# Tuning the in-plane stress of Ga2AsP (P3m1) by biaxial strain in the (0001) plane

To find the biaxial strain in the (0001) plane that brings the in-plane stress of Ga2AsP (P3m1) to −5.641 GPa (within 0.500 GPa), a series of PET-OMAD-S calculations was run in UPET. Only the following settings can be checked: -3, -1.5, +1.5 and +3 %.

Run 1 was made at +1.5 % and gave 2.352 GPa. So far the value is too high, and more stretching needs more tensile stress. On that basis −1.5 % is next. Outcome: −2.713 GPa. Drawing a straight line through the last two results puts the target near −3.2 %. At −3 %, the nearest setting available, the result is −5.606 GPa. This lies within tolerance of the target of −5.641 GPa, and the search ends after three runs.

Each run discussed so far appears in the following table, listed in the order it was made.

```
strain (%)  in-plane stress (GPa)
1.5                         2.352
−1.5                       −2.713
−3                         −5.606
```